# The band gap of crystals of space group Cm: a search for a set value

We search among 14 crystals of space group Cm for one with a band gap of 1.50 eV. A difference of 0.08 eV is allowed. Each candidate is calculated in turn with PBEsol in VASP 6.6.1. Below is the mean nearest-neighbour distance of each candidate, as found in earlier calculations.

```
candidate      mean nearest-neighbour distance (Å)
CaMg2CdO4                                   2.0272
Zr3Hf3SiC2N3                                2.2458
HfCd2SiO6                                   1.9530
Ga3InSb3As                                  2.5814
ZrSi3Ge2C2                                  2.0746
Mg2ZnCd2Se2S3                               2.4430
ZrTi3S4O4                                   2.0235
Mg2ZnCdSe2S2                                2.5916
InB2PN2                                     1.5722
TaAg2Pt2                                    2.7321
ZrSi2GeO8                                   1.8113
In5As4P                                     2.6027
Ta3NbO10                                    1.9306
MgZnSn2O6                                   1.9974
```

Among crystals of space group Cm, a larger mean nearest-neighbour distance mostly goes with a smaller band gap. Earlier results show this. It guides our choice. We begin with Zr3Hf3SiC2N3 and obtain 0.00 eV. The result is too low. A crystal with a smaller mean nearest-neighbour distance should help. We choose ZrSi2GeO8, at 1.8113 Å, and get 3.71 eV. Linear estimate puts the mean nearest-neighbour distance at about 2.0701 Å, so ZrSi3Ge2C2 (2.0746 Å) is next. It gives 0.00 eV. The straight line through the last two results reaches the target at a mean nearest-neighbour distance of about 1.9681 Å, and HfCd2SiO6 (1.9530 Å) is closest among those left. It gives 1.93 eV. A linear estimate through the two most recent results gives a mean nearest-neighbour distance of about 1.9801 Å. Of the candidates still available, MgZnSn2O6 lies nearest at 1.9974 Å, and its result is 1.54 eV. This is the crystal we want. It took five runs to find it.